**Reaching a wanted band gap in SiO2 (P3_221) by adjusting the pressure**

We now ask at which pressure the band gap of SiO2 (P3_221) reaches 9.33 eV, to within 0.02 eV, and we answer this with calculations using G0W0@PBE in VASP. The geometries entering these calculations come from a prior relaxation with LDA. The calculations, however, can be carried out only at 0, 1.5, 3 and 4.5 GPa, so any answer has to come from among these settings.

At 1.5 GPa, the first calculation gives a value of 9.14 eV. The value is below the target, but from one run alone we cannot tell in which direction to go. A second run at 3 GPa gives 9.24 eV. Fitting a straight line to the last two points, we expect the target at about 4.4 GPa, so the next run is at 4.5 GPa, the nearest available setting. It yields 9.32 eV. That falls within the tolerance, so no further runs are needed, and the search is complete after three runs.